Searching crystals of three elements for a target mean nearest-neighbour distance

Among 14 crystals of three elements, we look for a mean nearest-neighbour distance of 1.9087 Å within 0.0300 Å, computing each candidate with MACE-MPA-0 in MACE.

For each candidate we already know the mean atomic mass, given below:

```
candidate  structure  mean atomic mass (u)
Mg2PCl           R3m                    29
ScBiO3           R3m                    60
VAlB4           Pmmm                    20
NaNiO2      P6_3/mmc                    28
Li6CoO4     P4_2/nmc                    15
TiMoN         I4_1md                    53
Ni2AuSn        Pm-3m                   108
ScBi3O6        P-3m1                    77
LaY3O6           R-3                    50
La8SnPb5         I-4                   162
TiP2S6          Fdd2                    34
BaTiS3          P4mm                    56
MgCu6O4       P6_3mc                    43
LuAl3O6          R-3                    35
```

For crystals of three elements, earlier results link a higher mean atomic mass with a larger mean nearest-neighbour distance in most cases. The next choice relies on this.

We start with ScBi3O6. The calculation gives 2.2832 Å.

Since the result is too high, we go to a lower mean atomic mass: LuAl3O6, at 35 u, gives 1.9172 Å.

The result lies within the tolerance. We take this crystal as the answer and end the search.